I searched for the biaxial strain in the (0001) plane at which the minimum direct gap of WMoS4 (P-6m2) is 1.91 eV, give or take 0.03 eV, using PBE+D3(BJ) in GPAW. For the setting itself, the options are limited to -3, -1.5, 0, +1.5 and +3 %.

The first run, at +1.5 %, gave 1.36 eV.

Since the value was too low and a single run gives no direction, I tried 0 % next and got 1.53 eV.

Drawing a straight line through the last two results puts the target near -3.4 %, so I went to the closest setting, -3 %, and got 1.90 eV.

That was close enough, so the search ended after three runs.